**Finding the strain along [001] under uniaxial stress that gives HfC (rock salt) the wanted volume per atom**

At which strain along [001] under uniaxial stress does the volume per atom of HfC (rock salt) come to 12.30 Å³, within 0.02 Å³? Calculations with TPSS in VASP 6.6.1 answer this. You may choose from -2, -1, 0, +1 and +2 %, and no other settings are possible.

A first calculation at 0 % yields 12.49 Å³.

So far the result is too high, and it is known that stretching a crystal usually gives it more volume. The search therefore continues with −2 % and obtains 12.31 Å³.

The target of 12.30 Å³ is now met within the tolerance, and the search is complete.